# Finding the biaxial strain in the (010) plane that gives AlGa3O6 (Cm) a chosen density

We seek the biaxial strain in the (010) plane at which AlGa3O6 (Cm) has a density of 5.267 g/cm³, to within 0.020 g/cm³, and we use PET-OMAD-S in UPET to find it. The setting must come from the list -1, 0, +1 and +2 %, as these are the only values at which a run is possible.

At 0 %, the starting point, the calculation yields 5.389 g/cm³. So far the value is too high. Given that stretching a crystal usually lowers its density, the search turns to +2 %, where the calculation yields 5.231 g/cm³. The results at 0 % and +2 % bracket the target. We therefore calculate at +1 %, between them, and find 5.310 g/cm³. Both +1 % and +2 %, two adjacent settings, miss the tolerance, although their results enclose the target 5.267 g/cm³. The best available choice is +2 %, with 5.231 g/cm³. Linear interpolation between the two results gives about +1.5 % as the point where the target lies.